**Identification of a crystal with a given density among crystals that contain fluorine**

Among 11 crystals that contain fluorine, one with a density of 2.8 g/cm³, within 0.3 g/cm³, was sought. The density was calculated for one candidate at a time with VASP at the PBE level. For all candidates, the mean atomic mass was known beforehand. The values are given below.

| candidate | mean atomic mass (u) |
|---|---|
| LiF (C2/c) | 13 |
| Li2F (antifluorite) | 11 |
| MnF2 (P4_2/mnm) | 31 |
| Ge5F (P6/mmm) | 64 |
| AuCF (P4/nmm) | 76 |
| NaF (I4mm) | 21 |
| SnF3 (P-62m) | 44 |
| Na3F2 (P-3m1) | 21 |
| CuF (P6_3/mmc) | 41 |
| HfTa4F (P6/mmm) | 154 |
| PbF2 (rutile) | 82 |

Among crystals that contain fluorine, a higher mean atomic mass has mostly been found together with a higher density in earlier results. The choice of the next candidate is guided by this.

A first calculation for Li2F gave 1.4 g/cm³. Since the last result was too low, a candidate with a higher mean atomic mass was taken. For MnF2 (31 u), 3.8 g/cm³ was obtained. A result above the target was obtained, so NaF was selected, having a lower mean atomic mass of 21 u. The calculation gave 2.7 g/cm³. This crystal meets the tolerance and is recorded as the result of the search, which required three runs.